**Crystals of space group P4/mmm that contain copper: screening by lattice parameter a**

Among 11 crystals of space group P4/mmm that contain copper, one with a lattice parameter a of 4.1621 Å within 0.0300 Å is sought. vdW-DF-C09 calculations in SIESTA treat one candidate at a time. Candidates listed with their known mean atomic mass:

```
candidate  mean atomic mass (u)
Ga2InCu                    79.5
InCuPb2                   148.2
ZnCu2WO4                   55.0
ZnNiCu2                    62.8
Al3Cu2Rh                   51.8
InCuPt2                   142.1
CdCuO2                     52.0
Al2Cu                      39.2
InCuAu2                   143.1
CoCu3                      62.4
InCuAg2                    98.5
```

The candidates are crystals of space group P4/mmm that contain copper. Earlier results for crystals of space group P4/mmm that contain copper indicate that a higher mean atomic mass mostly comes with a larger lattice parameter a, and this guides which candidate is tried. Starting with Ga2InCu, the calculated lattice parameter a is 4.1083 Å. This is too low, so a crystal with a higher mean atomic mass is next: InCuAg2, with 98.5 u. It gives 3.9892 Å. InCuAg2 does not follow the rule of thumb, and the mean atomic mass evidently is not all that matters. The search goes on. The next candidate, InCuPt2, has a higher mean atomic mass of 142.1 u and gives 4.0210 Å. The result falls short of the target. Next is InCuPb2, whose mean atomic mass is higher at 148.2 u, and it gives 4.6616 Å. The next candidate, InCuAu2, has a lower mean atomic mass of 143.1 u and gives 4.1858 Å. The search stops here, since this crystal meets the target. Total: five runs.